The aim is the biaxial strain in the (0001) plane at which GeSn2C (R3m) has a density of 5.963 g/cm³ (tolerance 0.008 g/cm³). Runs were done with MACE-MPA-0 in MACE 0.3.16. There are no runs outside 0, +0.75, +1.5 and +2.25 %, so intermediate settings cannot be checked.

Starting at 0 % gives 6.013 g/cm³.

The last value is too high, and stretching a crystal usually lowers its density. The next setting is therefore +0.75 %, with a result of 5.965 g/cm³. This meets the target within the tolerance. Total: two runs.